For Zn3Al2Ge3N8 (Cmm2), we look for the pressure giving a volume per atom of 11.22 Å³, accepting results within 0.03 Å³. The calculations use PBEsol in VASP. Runs are possible at 0, 2.5, 5 and 7.5 GPa and at no other setting.

The search begins with a run at 7.5 GPa. The result is 10.85 Å³. At this point the result is too low. It is known that pressure lowers the volume per atom, so the search moves to 5 GPa, obtaining 10.99 Å³. Drawing a straight line through the two most recent points suggests about 0.9 GPa. The closest setting that can be used is 0 GPa, yielding 11.29 Å³. Since 0 GPa and 5 GPa bracket the target, 2.5 GPa is tried next and gives 11.14 Å³. The search ends without a match. Settings 0 GPa and 2.5 GPa are adjacent and bracket 11.22 Å³, yet both results fall outside the tolerance. Of the two, 0 GPa comes closest with 11.29 Å³, and linear interpolation places the target at roughly 1.2 GPa.